# Selection by maximum zone-centre phonon frequency without LO shift among crystals that contain oxygen

Target for this search: a maximum zone-centre phonon frequency without LO shift of 845.5 cm⁻¹, within 10.0 cm⁻¹, among 9 crystals that contain oxygen. The candidates are calculated one by one with revPBE+D3(BJ) in CP2K. Earlier calculations provide the mean nearest-neighbour distance for every candidate, as given in the following table.

| candidate | structure | mean nearest-neighbour distance (Å) |
|---|---|---|
| ZnO | wurtzite | 1.9913 |
| Al2GaInO6 | R3 | 1.9135 |
| AgIO4 | I-42m | 1.9600 |
| AlGaIn2O6 | P-6m2 | 1.9733 |
| SiGeO4 | Cmmm | 1.8115 |
| Mg2GeSnO6 | R3 | 1.9693 |
| In2O | Pn-3m | 2.2046 |
| SnO | P4/nmm | 2.2630 |
| Ag2O | Pn-3m | 2.0619 |

For crystals that contain oxygen, previous results indicate that the maximum zone-centre phonon frequency without LO shift is mostly lower when the mean nearest-neighbour distance is larger. This is used to order the candidates. For AgIO4, the first candidate, the calculation gave 695.3 cm⁻¹. The value lies below the target. The next calculation was for SiGeO4, which has a smaller mean nearest-neighbour distance (1.8115 Å), and the result was 879.0 cm⁻¹. Too high. Following the rule of thumb, Al2GaInO6 was chosen next for its larger mean nearest-neighbour distance of 1.9135 Å, and it gave 697.2 cm⁻¹. The search ends here without a match. On the results so far and the rule that guided the search, the wanted crystal should have a mean nearest-neighbour distance between 1.8115 Å and 1.9135 Å, yet none of the untried candidates falls in that range. The closest result was that of SiGeO4, at 879.0 cm⁻¹.